The density of Zr3HfO8 (I-42m) is to be brought to 5.9 g/cm³, within 0.1 g/cm³, by adjusting the share of Zr replaced by Ti. Each run is a MACE-MPA-0 calculation in MACE 0.3.16. The settings open to calculation are restricted to 0, 33.3, 66.7 and 100 %.

The initial run is made at 66.7 % and gives 6.2 g/cm³. With the value too high and only one run available, the direction is unknown, and a second run at 33.3 % returns 6.5 g/cm³. The change moved away from the target, and 100 %, in the opposite direction, is tried next, giving 5.9 g/cm³. This falls within the tolerance of the target, so the search ends.